Among 12 crystals of space group R3m, we seek one whose mean nearest-neighbour distance is 2.262 Å, to within 0.020 Å. Each candidate is calculated in turn with PET-MAD-S 1.6, using UPET 0.3.1.

The mean atomic mass of each candidate is already known and is listed below.

```
candidate	mean atomic mass (u)
SiGe2Sn	73.0
ZnSiBiP	83.4
Hg4PbTe4Se	159.9
YSc2GaN4	38.1
LiSbTe2	96.0
Si3Ge4Pb	72.7
GaInBiAs	117.1
Si9Ge5	44.0
Ge4Sn2Pb3C	116.2
Al5As2P2N	36.1
CoCuSeO	54.4
Ge2BiSb3Te8	124.3
```

Since earlier results for crystals of space group R3m show that a higher mean atomic mass mostly accompanies a larger mean nearest-neighbour distance, we let the mean atomic mass guide the choice. Starting with Si9Ge5, we obtain 2.377 Å. Since the value is too high, the next candidate should have a lower mean atomic mass. We choose Al5As2P2N (36.1 u), which gives 2.252 Å. The value is within the tolerance of the target, and this crystal is the one sought.